For Ta5NbSb2 (P-4m2), the biaxial strain in the (001) plane required for a density of 13.95 g/cm³ within 0.04 g/cm³ is located by successive PBE runs in VASP. Calculations are available only at the following settings: -2, -1, 0, +1 and +2 %.

The first run, at +1 %, gives 13.67 g/cm³.

The result so far is too low. Given that stretching a crystal usually lowers its density, 0 % is chosen next and yields 13.86 g/cm³.

The step went the right way but fell short. A run further on, at -2 %, yields 14.25 g/cm³.

The target lies between the results at -2 % and 0 %. The intermediate setting -1 % gives 14.06 g/cm³.

The target of 13.95 g/cm³ falls between the results of the adjacent settings -1 % and 0 %, and neither result lies within the tolerance, so no setting qualifies. The best available is 0 %, giving 13.86 g/cm³. Interpolating linearly gives an estimate of about -0.4 %.

The following table gives each run described above, in the order in which it was made.

| strain (%) | density (g/cm³) |
|---|---|
| 1 | 13.67 |
| 0 | 13.86 |
| -2 | 14.25 |
| -1 | 14.06 |